### Determination of the strain along [100] under uniaxial stress that yields a target band gap in Si3Ge (C2/m)

We determine the strain along [100] under uniaxial stress at which the band gap of Si3Ge (C2/m) reaches 0.437 eV to within 0.004 eV, using PBE calculations performed with VASP. The available runs are restricted to settings of -0.75, 0, +0.75 and +1.5 %.

A first calculation is made at 0 %, giving 0.512 eV. The value lies above the target. To establish the direction of change, a second run at +0.75 % is made, giving 0.478 eV. A linear estimate from the last two runs gives about +1.65 %. The nearest setting that can be used is +1.5 %, yielding 0.438 eV. The result agrees with the target of 0.437 eV within the tolerance, which concludes the search.